A target Young's modulus among crystals of space group I-4

The aim is to find, among 9 crystals of space group I-4, one with a Young's modulus of 36.38 GPa to within 3.00 GPa. Each candidate was calculated in turn with PET-OMAD-S in UPET. The volume per atom of each candidate is already known from earlier calculations:

\begin{tabular}{lr}
\hline
candidate & volume per atom (Å³) \\
\hline
BPO4 & 10.7 \\
GaPO4 & 15.1 \\
AlPO4 & 15.8 \\
Mg2SiSnN4 & 12.2 \\
Si9Sn & 21.2 \\
In2HgTe4 & 34.3 \\
AlAgSiTe4 & 29.6 \\
SiGeO4 & 15.5 \\
ScAlCuAgS4 & 20.4 \\
\hline
\end{tabular}

Among earlier results for crystals of space group I-4, those with a larger volume per atom mostly have a lower Young's modulus, which guides the choice here.

For BPO4, the first candidate, the Young's modulus is 131.87 GPa.

Too high. A larger volume per atom should help, so AlAgSiTe4 (29.6 Å³) comes next, giving 48.49 GPa.

The last two results, taken on a straight line, point to a volume per atom near 32.3 Å³. Next is In2HgTe4, closest at 34.3 Å³. It gives 34.60 GPa.

This crystal matches the target of 36.38 GPa, and the search stops.